### Screening films that contain arsenic for a target ionisation energy

Goal: find which of 14 films that contain arsenic has an ionisation energy of 4.703 eV, within 0.100 eV. The ionisation energy is calculated for one candidate at a time with WC in GPAW. Geometries come from an earlier relaxation with r2SCAN.

Earlier calculations give the band gap of every candidate:

| candidate | crystal structure | film | band gap (eV) |
|---|---|---|---|
| AlInAsP(100) | Pmn2_1 | 4.1 Å | 1.844 |
| Tl3AsSe2S(010) | Cm | 14.4 Å | 1.007 |
| B3AsP2(11-20) | P3m1 | 9.8 Å | 0.429 |
| Ga5Sb3As2(100) | Imm2 | 6.3 Å | 0.207 |
| YAsO4(001) | I4_1/a | 11.1 Å | 3.874 |
| Ga3AsN2(010) | Cmc2_1 | 8.9 Å | 1.217 |
| Al3AsPN(11-20) | P3m1 | 5.5 Å | 0.661 |
| ZnSnAs2(110) | I-42d | 8.3 Å | 0.458 |
| LuZnCuAs2(11-20) | P3m1 | 8.1 Å | 0.547 |
| In2AgAsSe2(100) | I-4m2 | 4.3 Å | 0.281 |
| CuAsS(010) | Pnma | 5.6 Å | 0.897 |
| GaAs(110) | zinc blende | 10.1 Å | 0.727 |
| Ga2InAs2P(100) | Imm2 | 8.1 Å | 1.147 |
| ScAsO4(110) | I4_1/amd | 9.5 Å | 3.486 |

For films that contain arsenic, earlier calculations found a higher ionisation energy mostly where the band gap is larger. The next candidate is picked on that basis.

Starting with GaAs(110): 4.939 eV. Since the value is too high, ZnSnAs2(110) is tried next for its smaller band gap of 0.458 eV. It gives 4.885 eV. The value lies above the target. A smaller band gap is called for, and In2AgAsSe2(100), at 0.281 eV, gives 4.604 eV. That matches the target of 4.703 eV within the tolerance. Search done after three runs.